## Searching crystals that contain tantalum for a target formation energy

Among 11 crystals that contain tantalum, the aim is to find a crystal with a formation energy of -0.50 eV/atom, within 0.10 eV/atom. The calculations use r2SCAN in VASP and treat one candidate at a time.

The table below collects the mean nearest-neighbour distance of the candidates, as found in earlier calculations.

```
candidate	structure	mean nearest-neighbour distance (Å)
TiTaO4	Pmmm	1.9922
Ta2CrC3	P-3m1	2.1761
TaMoC2	P-6m2	2.2146
MgTaInC	P-6m2	2.4097
Ta2Co9Mo	R3m	2.4575
Ta10NbV	C2/m	2.8105
HfTaSi	P4/nmm	2.7165
Ta2WMoN4	P3m1	2.1788
Ta2O5	Cm	1.9391
TaN	zinc blende	2.0524
TaW2N3	P-6m2	2.2024
```

In earlier results for crystals that contain tantalum, a higher formation energy is mostly found together with a larger mean nearest-neighbour distance. This helps in picking the next candidate.

The first candidate is MgTaInC, and its formation energy comes out as -0.19 eV/atom. This is too high, so a crystal with a smaller mean nearest-neighbour distance is next: TaMoC2, whose mean nearest-neighbour distance is 2.2146 Å. It gives -0.25 eV/atom. With the value too high, a candidate with a smaller mean nearest-neighbour distance follows. Ta2CrC3, whose mean nearest-neighbour distance is 2.1761 Å, gives -0.47 eV/atom. This matches the target of -0.50 eV/atom, so the search stops with this crystal.